# Target volume per atom of Cd2Ag3BiO6 (C2/m) and the corresponding biaxial strain in the (010) plane

The question is at which biaxial strain in the (010) plane the volume per atom of Cd2Ag3BiO6 (C2/m) comes to 16.497 Å³, within 0.020 Å³. It was answered by calculations with MACE-MPA-0 using MACE 0.3.16. Results can be obtained at -3, -2, -1 and 0 %, and at no other settings.

The search was begun at 0 %, where 16.650 Å³ was obtained. Because stretching a crystal usually gives it more volume, a value that is too high indicates on which side the next setting should lie. Accordingly, −1 % was tried, with a result of 16.499 Å³. As this falls within the tolerance, no further settings were examined.